This entry seeks a crystal with a shear modulus of 14 GPa, within 1 GPa, among 9 crystals of space group R-3m. Each candidate is calculated in turn with PBEsol, using VASP.

The mean nearest-neighbour distance of each candidate is known from earlier calculations and is listed below.

| candidate | mean nearest-neighbour distance (Å) |
|---|---|
| LiScS2 | 2.573 |
| CsLaTe2 | 3.358 |
| LuTlTe2 | 3.105 |
| Ni3Pb2S2 | 2.336 |
| NaSbSe2 | 2.904 |
| NaSbTe2 | 3.100 |
| NaSbO2 | 2.386 |
| NaSbS2 | 2.786 |
| Li4BrN | 2.099 |

Earlier results for crystals of space group R-3m show that those with a larger mean nearest-neighbour distance mostly have a lower shear modulus. This guides the choice of candidate.

NaSbS2 is taken first. Its shear modulus is 28 GPa.

The result exceeds the target. The next candidate is therefore CsLaTe2, whose mean nearest-neighbour distance is larger at 3.358 Å, and it yields 14 GPa.

As the value meets the target of 14 GPa within the tolerance, the search ends with this crystal.